Search among 13 crystals of space group C2/m that contain bromine for a band gap of 0.47 eV (tolerance 0.05 eV). Each candidate run separately, PBE+D3(BJ) in the unnamed plane-wave code. Candidates with their formation energy, as calculated before:

```
candidate    formation energy (eV/atom)
BiBr                             -0.615
CuBr2                            -0.451
NbSe2Br2                         -0.871
Sb4As3Br3                        -0.225
LiAsBr4                          -1.012
Bi2IBr                           -0.557
NbBr4                            -1.129
Sb7Br3                           -0.060
Ti3Br2Cl4F6                      -2.408
Bi7Br3                           -0.187
Ti3Br4Cl2F6                      -2.367
NbS2Br2                          -1.041
IrBr3                            -0.481
```

Earlier results for crystals of space group C2/m that contain bromine show that a higher formation energy mostly goes with a smaller band gap. This guides the choice of candidates here.

Run 1, LiAsBr4: band gap 1.94 eV. Too high, so the search moves to a higher formation energy. Sb7Br3, with -0.060 eV/atom, gives 0.00 eV. Linear estimate puts the formation energy at about -0.291 eV/atom, so Sb4As3Br3 (-0.225 eV/atom) is next. It gives 0.00 eV. To bring the result up, NbSe2Br2 is calculated next, with a lower formation energy of -0.871 eV/atom. It gives 0.62 eV. Linear estimate: formation energy about -0.715 eV/atom. Closest remaining candidate BiBr (-0.615 eV/atom): 0.51 eV. Accepted as the crystal looked for. Total: five runs.